**Finding the thickness of a film with (11-20) faces that gives NaSnN (P6_3mc) a wanted mean nearest-neighbour distance**

Question: at what thickness of a film with (11-20) faces is the mean nearest-neighbour distance of NaSnN (P6_3mc) equal to 2.141 Å, within 0.003 Å? Method: PBEsol calculations with VASP. The choice is limited to 5, 6.6, 8.3 and 10 Å, the only settings at which runs can be made.

We start at 6.6 Å and get 2.151 Å.

We are too high, and a single run says nothing about the direction. So we also run at 8.3 Å, which gives 2.188 Å.

The result moved away from the target. The next run is on the other side, at 5 Å, and gives 2.139 Å.

This meets the target within the tolerance, and the search ends.